# Searching crystals that contain zinc for a wanted volume per atom

Which of 10 crystals that contain zinc has a volume per atom of 23.8 Å³, within 0.5 Å³? We calculate the volume per atom with PET-OMat-S+D3(BJ) in UPET, one candidate at a time. The table below lists the mean atomic mass of each candidate, which is already known.

| candidate | structure | mean atomic mass (u) |
|---|---|---|
| Zn5Te3Se2 | I-4m2 | 86.76 |
| Zn3CdSe2S2 | P3m1 | 66.33 |
| ZnAlInSe4 | I-4 | 74.72 |
| MgZn2O3 | P3m1 | 33.84 |
| ZnGeO3 | R-3 | 37.20 |
| Zn2GaAgSe4 | I-42m | 78.03 |
| ZnCd3S4 | P-43m | 66.36 |
| ZnSe | zinc blende | 72.18 |
| Zn5Se2S3 | C2 | 58.10 |
| Zn5TeSeS3 | P1 | 62.97 |

Earlier results show that, for crystals that contain zinc, the volume per atom is mostly larger where the mean atomic mass is higher. This is the rule we use to pick candidates. We begin with ZnAlInSe4, which gives 25.0 Å³. The result is above the target. We therefore move to a lower mean atomic mass and try ZnCd3S4 (66.36 u), which gives 23.6 Å³. That makes this crystal the one we wanted, and the search is done.